**Screening crystals that contain tungsten for a prescribed formation energy**

A crystal with a formation energy of -0.2916 eV/atom, within 0.0400 eV/atom, is sought among 15 crystals that contain tungsten. One candidate at a time is calculated with rev-vdW-DF2 in CP2K.

The table below gives the mean nearest-neighbour distance of each candidate. All values come from earlier calculations.

| candidate | structure | mean nearest-neighbour distance (Å) |
|---|---|---|
| PtWTe4 | P2/m | 2.74 |
| WSnTe4 | P3m1 | 2.91 |
| TiWMo2S8 | Pm | 2.42 |
| NbW3Se8 | P-6m2 | 2.57 |
| TaW2Mo | F-43m | 2.76 |
| WMo3S8 | Pm | 2.43 |
| WSnSe4 | P3m1 | 2.66 |
| TaW3Se6S2 | P3m1 | 2.52 |
| TaW3Se2S6 | Imm2 | 2.45 |
| W3SnSe8 | Pmm2 | 2.58 |
| W2Te3S | Cm | 2.58 |
| WTe2 | P6_3/mmc | 2.76 |
| Ta2PtW | P4/mmm | 2.79 |
| Ta3WTe7S | Pm | 2.74 |
| WMoSe4 | P-6m2 | 2.55 |

For crystals that contain tungsten, earlier results link the mean nearest-neighbour distance to the formation energy. Those with a larger mean nearest-neighbour distance mostly have a higher formation energy. The search makes use of this trend.

The first candidate is PtWTe4, with a formation energy of 0.0487 eV/atom.

The value lies above the target. The next choice is W3SnSe8, with a smaller mean nearest-neighbour distance of 2.58 Å. It gives -0.2682 eV/atom.

This crystal is the one that was sought. Its value matches the target of -0.2916 eV/atom within the tolerance.